We screened 11 crystals of space group P-3m1 for a longitudinal speed of sound of 4.92 km/s, within 0.10 km/s, by calculating one candidate at a time with SevenNet-0 in SevenNet 0.13.0.

For each candidate, the mean nearest-neighbour distance had been obtained in earlier calculations. These values are shown below.

```
candidate   mean nearest-neighbour distance (Å)
ScInCu2O4                                1.9279
Ba3HfTi2O9                               2.1868
La2YScO6                                 2.3024
IrRu6                                    2.6862
La2NbCrGe6                               2.6714
BaSr2Hf3O9                               2.2401
YSc2N3                                   2.3089
AlGa2F9                                  1.8614
Ba2GeTe3                                 3.3246
Fe3Co2Pd                                 2.4149
Li5Al4                                   2.7360
```

Previous results on crystals of space group P-3m1 showed the mean nearest-neighbour distance and the longitudinal speed of sound mostly moving in opposite directions, those with a larger mean nearest-neighbour distance having a lower longitudinal speed of sound. This guided the search.

1. The calculation for La2NbCrGe6, the first candidate, yielded 4.41 km/s.
2. The result fell short of the target, so a candidate with a smaller mean nearest-neighbour distance was calculated next. For Fe3Co2Pd, with 2.4149 Å, the result was 4.89 km/s.

This crystal was therefore identified as the one sought, and the search ended after two runs.